## How biaxial strain in the (111) plane controls the in-plane stress of CdSe (zinc blende)

The task: find the biaxial strain in the (111) plane at which the in-plane stress of CdSe (zinc blende) comes to -0.6 GPa, within 0.1 GPa. The runs use PBE+D3(BJ) in Quantum ESPRESSO 7.5. The choice of settings is fixed. Calculations can be done at -1.5, -0.75, +0.75 and +1.5 %, and at no other values.

First try: +0.75 %. This gives 0.6 GPa. Here the result is too high. It is known that more stretching needs more tensile stress. Following this, we try -0.75 %. It yields -0.6 GPa. The search ends at -0.75 %. Its value of -0.6 GPa lies within the tolerance. Total: two runs.